To find the share of Mg replaced by Zn that gives Mg4SiSnO8 (F-43m) a band gap of 2.3 eV (within 0.1 eV), I ran Quantum ESPRESSO with PBEsol at several settings. Keep in mind that the settings are limited to 0, 25, 50, 75 and 100 %.

At 75 %, the result was 1.6 eV. That was below the target, and one run can't show the direction. A second run at 50 % gave 1.9 eV. From the last two runs, a linear estimate gives roughly 17 %. So I ran 25 %, the nearest setting. That gave 2.3 eV. This lies within the tolerance of the target. The search took three runs.